The task is to find the biaxial strain in the (0001) plane at which GaAlN2 (P3m1) has a band gap of 3.877 eV, to within 0.009 eV. The calculations use HSE06@PBE in GPAW 26.7.0. A relaxation with r2SCAN preceded these calculations and provided the crystal structures. Only the following settings are available for runs: -1.6, -0.8, 0, +0.8 and +1.6 %.

At 0 %, the starting point, the result is 3.930 eV. The value is above the target. With only one run we do not yet know the direction, so we try +0.8 % and obtain 3.879 eV. That is within the tolerance, and the search is complete.